# Finding a crystal of a chosen Young's modulus among crystals of three elements

Target: a Young's modulus of 100.4 GPa, within 10.0 GPa, among 13 crystals of three elements. Each candidate is calculated in turn with SevenNet-l3i5 in SevenNet 0.13.0.

Earlier calculations give the following values of mean nearest-neighbour distance for the candidates.

| candidate | mean nearest-neighbour distance (Å) |
|---|---|
| ZnSiO3 (R3c) | 1.8414 |
| Mg4Sb2O (I4/mmm) | 2.3937 |
| MnW3B8 (Pm) | 1.9110 |
| ScAlSe3 (P6_3/mmc) | 2.5729 |
| WMoN2 (P-3m1) | 2.1978 |
| Zr3CN2 (C2/m) | 2.3052 |
| MgGeAs2 (Pna2_1) | 2.5022 |
| Hf8Al3Ga (P422) | 2.7959 |
| HgGeO3 (R32) | 2.0159 |
| CoCuSn8 (C222) | 2.7111 |
| Cr2AlAs (P2_1) | 2.4319 |
| Ta2NbSi6 (C222) | 2.5844 |
| LaTaO4 (Cmmm) | 2.0674 |

Among crystals of three elements, a larger mean nearest-neighbour distance has mostly gone with a lower Young's modulus in earlier results. The choice is guided by this.

1. For Zr3CN2, taken first, the Young's modulus is 320.2 GPa.
2. Too high. Next comes Hf8Al3Ga, whose mean nearest-neighbour distance is larger (2.7959 Å). Result: 93.9 GPa.

The crystal sought has been found.